We searched for the share of Sr replaced by Ca that brought the lattice parameter c of Sr2LiPt (Cm) to 8.275 Å, within 0.040 Å, using HSE06 calculations performed with the unnamed code. The grid of settings comprised 0, 33.3, 50, 83.3 and 100 % only.

At 50 %, the initial calculation yielded 7.923 Å.

The value was too low. To establish which way to proceed, a second run was carried out at 100 %, with the result 7.555 Å.

From the last two points, a linear estimate put the target at roughly 2 %. The closest setting, 0 %, was used next and gave 8.295 Å.

The value was within the tolerance, and the search was complete after three runs.